Finding the pressure that gives PdTe2 (CdI2 type) the Young's modulus we want

For PdTe2 (CdI2 type), we look for the pressure that brings the Young's modulus to 86.93 GPa, within 0.60 GPa. Each run uses PBEsol in VASP. Here the calculations cover 0, 0.5, 1 and 2 GPa and no other settings.

We begin with 0 GPa, which gives 80.69 GPa.

Starting at an end of the range, we get a value that is too low. That leaves one direction to search in. 0.5 GPa comes next and gives 84.01 GPa.

The linear estimate from the last two runs puts the target at about 0.94 GPa. So we go to 1 GPa, the nearest setting we have, which gives 87.12 GPa.

Close enough: the result sits within the tolerance, so the search ends here.